### Search among crystals that contain phosphorus for a crystal with a set band gap

It is to be found which of 12 crystals that contain phosphorus reaches a band gap of 1.21 eV to within 0.04 eV. For this, PBE calculations in the unnamed code are run on one candidate at a time.

The following table lists the mean nearest-neighbour distance of the candidates, taken from earlier calculations.

```
candidate,mean nearest-neighbour distance (Å)
CaMgHf2P4 (P4/mmm),2.6742
BeSnP2 (I-42d),2.2828
Mn2PCl (P-6m2),2.5129
Ga5AsP4 (R3m),2.3914
Li4CdP2 (R-3m),2.4943
TiPN3 (Amm2),1.7093
Cd2Sn2AsP3 (Cm),2.5553
B6P5N (P31m),1.8048
CdRuBiP (R3m),2.6483
Ga2SbP (P3m1),2.4697
FePO4 (P3_121),1.6035
SrCd2P2 (P-3m1),2.7527
```

Earlier results for crystals that contain phosphorus show that those with a larger mean nearest-neighbour distance mostly have a smaller band gap. This trend is used to guide the choice of candidates.

A first calculation was made for Cd2Sn2AsP3, giving 0.00 eV.

Since the result was too low, TiPN3 was chosen next for its smaller mean nearest-neighbour distance of 1.7093 Å. A value of 0.56 eV was obtained.

To bring the result up, a candidate with a smaller mean nearest-neighbour distance is needed. The next calculation is for FePO4, with a mean nearest-neighbour distance of 1.6035 Å, and gives 1.23 eV.

The result matches the target, 1.21 eV, and this crystal is accepted. The search is completed after three runs.